# Finding the pressure that gives Ga4CdNiBi4 (C222) a chosen density

For Ga4CdNiBi4 (C222), the density depends on the pressure. We look for the setting that gives 8.703 g/cm³, within 0.050 g/cm³, using PBEsol in CP2K. The available settings are limited to 0, 1.5, 3 and 4.5 GPa. Other settings cannot be computed.

A first calculation at 4.5 GPa gives 9.253 g/cm³.

Here the result is too high. Since pressure raises the density, we can tell where to look rather than guess. The next run uses 1.5 GPa, and it yields 8.828 g/cm³.

From the last two points, a straight line predicts the target at roughly 0.6 GPa. At 0 GPa, the nearest available setting, we get 8.579 g/cm³.

No setting gives a result within the tolerance. The target, 8.703 g/cm³, lies between the results for the neighbours 0 GPa and 1.5 GPa. The closer of these is 0 GPa, at 8.579 g/cm³. If we interpolate linearly, the target would be reached at about 0.7 GPa.